Selection among crystals that contain cobalt by formation energy

We search 8 crystals that contain cobalt for a formation energy of 0.36 eV/atom, allowing a tolerance of 0.05 eV/atom. Each candidate is treated individually with Quantum ESPRESSO at the PBEsol level. For every candidate, the mean atomic mass is available beforehand and is summarized in the table.

| candidate | mean atomic mass (u) |
|---|---|
| Fe2Co3Ni3 (P-4m2) | 58.1 |
| FeCo2B (Pnma) | 46.1 |
| CoWSi (half-Heusler) | 90.3 |
| Co3Pd (Imm2) | 70.8 |
| Zn3CoF8 (C2/m) | 33.9 |
| Mn2CoSb (F-43m) | 72.6 |
| CoAg2 (CdI2 type) | 91.6 |
| Na2CoGeO4 (P-3m1) | 30.2 |

The choice of the next candidate is informed by earlier results for crystals that contain cobalt, in which the formation energy tends to be higher where the mean atomic mass is higher.

For the first candidate, Zn3CoF8, the calculation yields -2.13 eV/atom.

The result being too low, the search proceeds to CoAg2, whose mean atomic mass of 91.6 u is higher. It returns 0.34 eV/atom.

Accordingly, this is the crystal in question, and the search ends here.